Finding the right biaxial strain in the (001) plane for the density of TiGeO4 (I-4m2)

The goal is to find the biaxial strain in the (001) plane at which the density of TiGeO4 (I-4m2) comes to 4.687 g/cm³, give or take 0.007 g/cm³. The tool for this is rigid-ion Morse, run in LAMMPS. Runs were possible at a fixed set of values, namely -2.4, -1.2, 0, +1.2 and +2.4 %.

The first run, at 0 %, gives 4.731 g/cm³. The result is too high. Basic physics says that stretching a crystal usually lowers its density. This makes +1.2 % the sensible next setting. It returns 4.689 g/cm³. The value falls within the tolerance. With two runs, the search is complete.